This section determines the pressure at which Pb2TeS (P4/nmm) has a density of 7.921 g/cm³, within 0.030 g/cm³, using r2SCAN in VASP. For this search, the permitted settings are 0, 1.5, 3 and 4.5 GPa and no others.

At 0 GPa, the first run gives 7.695 g/cm³. So far the value is too low. Since pressure raises the density, the next setting lies on the side that corrects this, and 1.5 GPa gives 7.927 g/cm³. With this, the search is complete after two runs.